Using GPAW with MS2, Young's modulus is calculated candidate by candidate to find which of 12 crystals with the rock-salt structure reaches 140.8 GPa within 20.0 GPa.

Previously calculated values of the volume per atom for all candidates are collected in the table that follows.

```json
[
  {"candidate": "NiO", "volume per atom (Å³)": 9.2},
  {"candidate": "MgO", "volume per atom (Å³)": 9.3},
  {"candidate": "TaC", "volume per atom (Å³)": 11.0},
  {"candidate": "LaS", "volume per atom (Å³)": 25.2},
  {"candidate": "ZnO", "volume per atom (Å³)": 9.7},
  {"candidate": "AgCl", "volume per atom (Å³)": 21.2},
  {"candidate": "GeS", "volume per atom (Å³)": 19.5},
  {"candidate": "PbS", "volume per atom (Å³)": 26.2},
  {"candidate": "NbC", "volume per atom (Å³)": 11.1},
  {"candidate": "CeS", "volume per atom (Å³)": 22.5},
  {"candidate": "PbSe", "volume per atom (Å³)": 28.7},
  {"candidate": "PbTe", "volume per atom (Å³)": 33.3}
]
```

Earlier results for crystals with the rock-salt structure indicate that those with a larger volume per atom mostly have a lower Young's modulus, which is used to guide the search.

1. Starting with PbS yields 81.4 GPa.
2. A smaller volume per atom is needed, and CeS (22.5 Å³) is calculated next, returning 129.9 GPa.

With this, the crystal sought is found after two runs.